Searching among crystals that contain nitrogen for a crystal with a chosen band gap

Using VASP with LDA, the workflow calculates the band gap of 15 crystals that contain nitrogen one by one until it finds a value of 2.804 eV, within 0.100 eV. The table below lists the mean nearest-neighbour distance of each candidate, as known from earlier calculations.

```
candidate	mean nearest-neighbour distance (Å)
ScAlGa2N4 (Pm)	1.9150
KCu2BN2 (I4/mmm)	1.8300
Si4GePbN8 (R3m)	1.8731
CdSiN2 (R-3m)	1.7866
AlGaBN3 (P3m1)	1.7171
MgSiN2 (R3m)	1.7747
Si2PbN4 (I-42d)	1.7950
InBAsN (P-6m2)	1.9921
SiGe5N8 (I-4)	1.7962
MgCN2 (R-3m)	1.4593
Ti2CN (Pmmn)	2.0999
TaMoN2 (P-6)	2.0436
Zr2CN (Pnnm)	2.2881
ThY3N4 (Pm-3m)	2.4550
HfNbN2 (P-3m1)	2.1912
```

For crystals that contain nitrogen, a larger mean nearest-neighbour distance has mostly been found together with a smaller band gap in earlier results. The search uses this to decide which candidate to calculate next.

1. For KCu2BN2, the first crystal calculated, the band gap is 0.416 eV.
2. Since the result lies below the target, a crystal with a smaller mean nearest-neighbour distance is taken next: MgCN2, at 1.4593 Å, which gives 3.543 eV.
3. Since the result lies above the target, a crystal with a larger mean nearest-neighbour distance is taken next: AlGaBN3, at 1.7171 Å, which gives 2.873 eV.

This crystal is therefore the one the search was looking for, and the search ends after three runs.